For AlN (wurtzite), the biaxial strain in the (0001) plane is varied until the mean nearest-neighbour distance comes within 0.001 Å of 1.898 Å. All runs use MEAM in LAMMPS. No setting other than -1, 0, +1 and +2 % is open for a run.

At 0 %, the first result is 1.893 Å. A value that is too low calls for a change of setting. It is known that stretching a crystal usually moves its atoms apart. This points to +2 %. With +2 %, the value is 1.898 Å. This lies close enough to the target of 1.898 Å. The search stops after two runs.